Calculations at the r2SCAN+D4 level in the unnamed code are used here to find, one by one, which of 12 crystals of two elements has a refractive index of 2.16, within 0.03. Earlier calculations already provide band gap for all candidates, summarised in this table.

```
candidate    structure  band gap (eV)
CaI2              Pnnm            3.9
Mg3N2             R-3c            1.9
AlN        zinc blende            3.9
ZnS        zinc blende            2.8
MgS          NiAs type            4.1
GaN        zinc blende            2.2
GaN           P6_3/mmc            2.0
BeS        zinc blende            3.6
CsCl         rock salt            5.5
KCl          rock salt            5.9
AcCl3           P6_3/m            5.6
AcBr3           P6_3/m            4.6
```

Guiding the choice is a rule from earlier results for crystals of two elements: as band gap rises, refractive index mostly falls.

A first calculation on KCl yields 1.50. The value lies below the target. A candidate with a smaller band gap is needed. ZnS, at 2.8 eV, gives 2.33. From the last two results, a straight line points to a band gap of about 3.4 eV. Closest to that is BeS, with 3.6 eV, which gives 2.23. Joining the last two results by a straight line gives a band gap of about 4.2 eV. MgS, with 4.1 eV, is nearest among those left and yields 2.22. Too high. Next is AcBr3, whose band gap of 4.6 eV is larger, with a result of 1.94. With five runs completed, the search comes to an end without finding the wanted crystal. Both the results and the rule behind the search point to a band gap between 4.1 eV and 4.6 eV. Among the candidates not yet computed, none has a value in that interval. The best result remains MgS's, with 2.22.